**Pressure required for a given change in volume per atom of SrF2 (fluorite)**

The aim is to find the pressure at which SrF2 (fluorite) has a change in volume per atom of −14.8 %, within 0.6 %. The change in volume per atom is calculated with PBE in GPAW 26.7.0. The available settings are restricted to 5, 10, 15 and 20 GPa.

Run 1 is made at 5 GPa. Result: −6.4 %. The first run used the outermost setting and gave a value that is too high. Only settings on one side remain, so the next run uses 15 GPa. It gives −14.8 %. The value is within the tolerance. The search ends.